The maximum zone-centre phonon frequency without LO shift of Mg2ZnO3 (P-3m1) depends on the biaxial strain in the (0001) plane. The setting at which it reaches 619 cm⁻¹, within 2 cm⁻¹, is located here by calculations with PBEsol in Quantum ESPRESSO 7.5. Calculations can be performed only at the following settings: -2.4, -1.6, -0.8 and 0 %.

The initial run is made at 0 %. It gives 614 cm⁻¹. The first run used a setting at one end of the available range, and its result was too low. Only settings on one side therefore remain, and the next run uses −0.8 %, which gives 622 cm⁻¹. The target of 619 cm⁻¹ lies between the results for the neighbouring settings −0.8 % and 0 %, but neither result is within the tolerance. The closer of the two is −0.8 %, with 622 cm⁻¹. A straight line between the two results reaches the target at about −0.50 %.